Our goal is a crystal with an electron affinity of 4.23 eV, allowing 0.07 eV either way. There are 12 films that contain tellurium to choose from, and each calculation, done with PBEsol in GPAW 26.7.0, covers one of them. The table below lists the band gap of each candidate, known from earlier calculations.

```
candidate          crystal structure    film  band gap (eV)
HgTe(10-10)                 wurtzite   8.0 Å           0.70
Zn5Te4Se(100)                   Imm2   4.2 Å           2.42
HgPb3Te3Se(010)                 Amm2   6.1 Å           0.58
ZnCd2Te3(010)                   Imm2  20.2 Å           1.11
Cd2HgTe2Se(11-20)               P3m1   4.5 Å           1.70
Ge2SnTe2Se(11-20)               P3m1   8.4 Å           0.49
Ge3Sn2Te3S2(010)                  Cm   8.3 Å           0.71
InTe(010)                       C2/m   6.7 Å           0.15
TeSe5(100)                        C2  21.1 Å           0.44
SrTe(110)                  rock salt  18.7 Å           1.38
Zn3TeSeS(100)                   Imm2   8.1 Å           1.56
Cd4Te2SeS(010)                    Cm   8.8 Å           1.37
```

Earlier results for films that contain tellurium show that those with a larger band gap mostly have a smaller electron affinity. We use this to guide the choice.

First up is Cd2HgTe2Se(11-20), with a result of 3.65 eV.

This is too low, so a crystal with a smaller band gap is chosen next: Cd4Te2SeS(010), with a band gap of 1.37 eV. It gives 4.15 eV.

Being below the target, the result points to a smaller band gap. For Ge3Sn2Te3S2(010) (band gap 0.71 eV), the calculation gave 3.97 eV.

So Ge3Sn2Te3S2(010) did not behave as the rule of thumb predicts. The band gap does not tell the whole story, but we continue the search. Since the result is too low, TeSe5(100) comes next. Its band gap of 0.44 eV is smaller. The calculation gives 5.04 eV.

The last two results define a straight line that meets the target at a band gap of around 0.64 eV. The nearest remaining crystal is HgTe(10-10) (0.70 eV), which gives 4.21 eV.

This crystal meets the target, and we have found it after five runs.